Here is a search problem. Which of these 16 crystals that contain oxygen has a volume per atom of 16.1 Å³ to within 0.3 Å³? We answer it with CP2K 2026.2 at the PBE+D3 level, one candidate after another. We already know the mean atomic mass of every candidate, as listed below.

\begin{tabular}{lrr}
\hline
candidate & structure & mean atomic mass (u) \\
\hline
KIO3 & R3m & 42.8 \\
Ge2CO2 & I-4m2 & 37.9 \\
Zn3GeO4 & Cm & 41.6 \\
La2Si3O9 & P6\_3/m & 36.1 \\
ZnCd3O4 & C2/m & 58.3 \\
AgBiO2 & Pmc2\_1 & 87.2 \\
CdCO3 & R-3c & 34.5 \\
Si2GeSnO8 & P3 & 31.3 \\
SiGeSn2O8 & P1 & 38.8 \\
Bi4PClO4 & C2/m & 96.6 \\
In2Si2O7 & C2/m & 36.2 \\
ZnCd2SnO4 & P4mm & 59.1 \\
SrBiSbO6 & P312 & 57.2 \\
SnO2 & I-42d & 50.2 \\
AlAgO2 & R-3m & 41.7 \\
AlGaO3 & R3c & 28.9 \\
\hline
\end{tabular}

This trend holds for crystals that contain oxygen in earlier results: a higher mean atomic mass mostly comes with a larger volume per atom. It helps us decide which candidate to try. We start with Zn3GeO4, which gives 13.1 Å³. Being below the target, the result points to a higher mean atomic mass. For ZnCd3O4 (mean atomic mass 58.3 u), the calculation gave 12.6 Å³. The result for ZnCd3O4 moved away from the target, against the rule of thumb. So the mean atomic mass is not all that counts here. Since the result is too low, AgBiO2 comes next. Its mean atomic mass of 87.2 u is higher. The calculation gives 16.2 Å³. That matches the target of 16.1 Å³, so the search ends with this crystal.